**Searching crystals of three elements for a wanted elastic constant C44**

Our question: which of 9 crystals of three elements has an elastic constant C44 of 59 GPa, within 5 GPa? We calculate the elastic constant C44 for one candidate at a time, with PET-MAD-S 1.6+D3(BJ) in UPET 0.3.1.

Before we start, here is the volume per atom of each candidate, taken from earlier calculations.

```
candidate                  volume per atom (Å³)
Si4GeC5 (I-4m2)                           10.55
WSeS (P-3m1)                              19.31
MoSeS (R3m)                               19.16
AgInTe2 (I-42d)                           33.41
SnSiO4 (P-42_1m)                           9.75
AgPO3 (Fd-3m)                              9.60
Al8Se7S (P3m1)                            24.49
PbTiO3 (cubic perovskite)                 12.06
Ba3CaBr8 (Pm-3m)                          35.52
```

Among crystals of three elements, a larger volume per atom mostly goes with a lower elastic constant C44. This guides our choice.

First up: SnSiO4. We get an elastic constant C44 of 138 GPa. Above the target, so the next candidate should have a larger volume per atom. WSeS, at 19.31 Å³, gives 8 GPa. With the result below the target, the search moved to PbTiO3 (cubic perovskite), whose volume per atom is smaller at 12.06 Å³, and obtained 104 GPa. Too high, so the next pick has a larger volume per atom. That is MoSeS, at 19.16 Å³, and it comes out at 18 GPa. So far, nothing fits. Our rule, applied to the results, narrows the volume per atom to the range from 12.06 Å³ to 19.16 Å³. We have no untried crystal in that range. The best we found was MoSeS, at 18 GPa.